Which of 10 crystals with the rock-salt structure has an elastic constant C12 of 31.6 GPa, within 6.0 GPa, was determined by calculating the elastic constant C12 of the candidates one by one with PET-OMat-S in UPET.

The mean nearest-neighbour distance of each candidate, as known from earlier calculations, is listed in the following table.

```json
[
  {"candidate": "MgSe", "mean nearest-neighbour distance (Å)": 2.75},
  {"candidate": "TmN", "mean nearest-neighbour distance (Å)": 2.41},
  {"candidate": "TiN", "mean nearest-neighbour distance (Å)": 2.13},
  {"candidate": "TlCl", "mean nearest-neighbour distance (Å)": 3.26},
  {"candidate": "SnS", "mean nearest-neighbour distance (Å)": 2.92},
  {"candidate": "AlN", "mean nearest-neighbour distance (Å)": 2.03},
  {"candidate": "ZrAs", "mean nearest-neighbour distance (Å)": 2.74},
  {"candidate": "YAs", "mean nearest-neighbour distance (Å)": 2.92},
  {"candidate": "ScSe", "mean nearest-neighbour distance (Å)": 2.74},
  {"candidate": "SnSe", "mean nearest-neighbour distance (Å)": 3.03}
]
```

Earlier results for crystals with the rock-salt structure show that those with a larger mean nearest-neighbour distance mostly have a lower elastic constant C12. This trend was used to guide the choice of candidates.

1. The search was started with TiN, giving 151.8 GPa.
2. The value being above the target, the next candidate was SnSe, which has a larger mean nearest-neighbour distance (3.03 Å). It gave 11.1 GPa.
3. A crystal with a smaller mean nearest-neighbour distance was required, since the result was too low. For SnS, with 2.92 Å, the calculation yielded 15.1 GPa.
4. According to a linear estimate, the target corresponded to a mean nearest-neighbour distance of about 2.47 Å. The next candidate was TmN (2.41 Å), which gave 76.7 GPa.
5. Fitting a straight line to the last two results pointed to a mean nearest-neighbour distance of about 2.78 Å. Next was MgSe, with 2.75 Å, the nearest available. Result: 35.5 GPa.

This crystal matches the target of 31.6 GPa within the tolerance and was accordingly taken as the result of the search.